Which of 10 crystals that contain silicon has a band gap of 0.778 eV, within 0.100 eV? The band gap is calculated for one candidate at a time, with PBEsol in Quantum ESPRESSO 7.5. Known values of the mean atomic mass for all candidates:

<table>
<tr><th>candidate</th><th>structure</th><th>mean atomic mass (u)</th></tr>
<tr><td>Si3GeAs4O2</td><td>P1</td><td>48.86</td></tr>
<tr><td>YFe2Si2</td><td>I4/mmm</td><td>51.35</td></tr>
<tr><td>CaScSiH</td><td>P-6m2</td><td>28.53</td></tr>
<tr><td>Hf2SiGeTe2</td><td>P-4m2</td><td>118.82</td></tr>
<tr><td>Ti2NiPtSi2</td><td>P2_1/m</td><td>67.61</td></tr>
<tr><td>MgZnSiGeO6</td><td>R3</td><td>28.64</td></tr>
<tr><td>ZrTi3Si4</td><td>Pm</td><td>43.40</td></tr>
<tr><td>Mg4SiSnO8</td><td>I-4</td><td>26.57</td></tr>
<tr><td>Si3Ge3N8</td><td>Imm2</td><td>29.59</td></tr>
<tr><td>ZnSiCS</td><td>R3m</td><td>34.38</td></tr>
</table>

Earlier results for crystals that contain silicon show that a higher mean atomic mass mostly goes with a smaller band gap. We use this to choose.

The first candidate is ZrTi3Si4. Its band gap comes out as 0.000 eV. That is too low. So a crystal with a lower mean atomic mass is next: Mg4SiSnO8, with 26.57 u. It gives 2.848 eV. From the last two results, a straight line points to a mean atomic mass near 38.80 u. ZnSiCS is nearest among the rest, at 34.38 u. It gives 0.819 eV. This crystal matches the target. The search ends.